Here the question is which crystal among 13 crystals of three elements reaches a band gap of 0.5 eV, within 0.1 eV. We calculate the band gap candidate by candidate with PBE+D3(BJ)+U in VASP 6.6.1. The mean atomic mass of every candidate is known in advance and is given in the following table.

| candidate | structure | mean atomic mass (u) |
|---|---|---|
| Zn4Se3S | P-43m | 66.31 |
| AlAuO2 | P6_3/mmc | 63.99 |
| AlCuO2 | P6_3/mmc | 30.63 |
| ZnSn3O4 | P4mm | 60.69 |
| ZnSiN2 | Pna2_1 | 30.37 |
| CuSnO2 | P4mm | 53.56 |
| ZnSnO2 | P4mm | 54.02 |
| ZnHgS2 | R3m | 82.52 |
| Hg4Se3S | P-43m | 133.92 |
| ZnHgSe2 | R3m | 105.98 |
| MgSnO2 | P4mm | 43.75 |
| CdSnO2 | P4mm | 65.78 |
| MgZnSe2 | P3m1 | 61.91 |

The choice of candidates is guided by earlier results for crystals of three elements, in which a higher mean atomic mass mostly comes with a smaller band gap.

We start with Zn4Se3S, whose band gap comes out as 1.8 eV. Since we are above the target, the next candidate should have a higher mean atomic mass. We choose ZnHgSe2, whose mean atomic mass is 105.98 u, and get 0.0 eV. Because the value is below the target, we look for a lower mean atomic mass and take ZnHgS2 (82.52 u). Its result is 0.5 eV. This matches the target of 0.5 eV, so the search stops after three runs.